The question is which of 13 sheets that contain gallium has an ionisation energy of 5.06 eV, within 0.07 eV. The ionisation energy is calculated for one candidate at a time with HSE06@PBE in GPAW 26.7.0. Before these calculations, all structures had been relaxed with PBE.

For each candidate, the band gap is known from previous calculations and is shown below.

| candidate | band gap (eV) |
|---|---|
| Ga3Te2S | 2.43 |
| Ga3TeSe2 | 2.43 |
| GaGeBiSe4 | 0.99 |
| Ga3SeS2 | 2.98 |
| Ga2S3 | 1.25 |
| GaGeSbSe4 | 0.60 |
| GaIn2S3 | 2.65 |
| GaN | 3.41 |
| GaSb3Te4Se2 | 0.91 |
| Ga3In3Te2Se4 | 2.00 |
| GaSbTe3 | 0.45 |
| GaP | 2.11 |
| Ga2NCl | 3.12 |

The choice of candidates is guided by earlier results for sheets that contain gallium, in which a larger band gap has mostly gone together with a higher ionisation energy.

For the first candidate, GaIn2S3, the calculated ionisation energy is 6.82 eV. As the result lies above the target, the search continues with GaSbTe3, where the band gap is smaller at 0.45 eV, and obtains 5.00 eV. This is the crystal we were looking for, so the search stops here.